For Cd3TeSeS (P3m1) we set out to find the biaxial strain in the (0001) plane at which its density reaches 5.300 g/cm³, within 0.010 g/cm³, by calculation with PET-OMat-S in UPET 0.3.1. The set of settings we were able to run comprises -1.5, 0, +1.5 and +3 % and nothing else.

The search opened with a run at 0 %, which gave 5.202 g/cm³.

The value obtained so far was too low, and since stretching a crystal usually lowers its density, the search moved to -1.5 %, which gave 5.297 g/cm³.

That is close enough to the target of 5.300 g/cm³, and no further runs were needed.